### Matching a wanted formation energy across crystals that contain antimony

Sought among 11 crystals that contain antimony: a formation energy of -0.6503 eV/atom, within 0.0600 eV/atom. Candidates are calculated one at a time with r2SCAN+D3(BJ)-ATM in the unnamed code. The volume per atom of the candidates, from earlier calculations:

\begin{tabular}{lrr}
\hline
candidate & structure & volume per atom (Å³) \\
\hline
Zn3Al3SbAs2Se3 & Cm & 23.589 \\
Ba2AlSbO6 & P4/mmm & 12.754 \\
Sn2Sb2O7 & Fd-3m & 13.156 \\
In4Bi3Sb & P-43m & 37.193 \\
Ga2SbP & R3m & 24.123 \\
SbI3F8 & P-1 & 21.893 \\
In3Sb2As & P3m1 & 32.569 \\
Zn3Ga3Sb2AsS3 & Cm & 23.045 \\
In8Ge2Sb4SeS & Amm2 & 31.584 \\
Al3GaSb2AsP & Pm & 24.931 \\
SbI3Cl8 & P-1 & 32.011 \\
\hline
\end{tabular}

In earlier results for crystals that contain antimony, volumes per atom and formation energies mostly rise together: a larger volume per atom usually means a higher formation energy. This guides the choice.

1. The first candidate, In8Ge2Sb4SeS, gives -0.2520 eV/atom.
2. The result is too high, which points to a smaller volume per atom. The next candidate is therefore Al3GaSb2AsP, with a volume per atom of 24.931 Å³, and it gives -0.3805 eV/atom.
3. The value is above the target, so the next candidate has a smaller volume per atom. This is SbI3F8 (21.893 Å³), which gives -1.7875 eV/atom.
4. Linear estimate: volume per atom of about 24.348 Å³. Closest remaining candidate Ga2SbP (24.123 Å³) gives -0.2781 eV/atom.
5. A straight line through the last two results puts the target at a volume per atom of about 23.573 Å³. Nearest among those left is Zn3Al3SbAs2Se3 (23.589 Å³), giving -0.6472 eV/atom.

Close enough to -0.6503 eV/atom, so this is the crystal sought.